The aim is to find the biaxial strain in the (001) plane at which BaSr2Sn3O9 (P4/mmm) has a minimum direct gap of 3.4 eV, to within 0.1 eV. Calculations use HSE06@PBE in GPAW. The geometries used here come from a prior PBEsol relaxation. The available settings are -3, -1.5, 0, +1.5 and +3 %. No other settings can be run.

The search begins at -1.5 %, which gives 4.0 eV. The value is above the target. To find the direction, we run at -3 % and get 4.3 eV. A straight line through the last two runs reaches the target at about +1.5 %. The nearest available setting is +1.5 %. It gives 3.3 eV. This value is within the tolerance of the target. The search took three runs in total.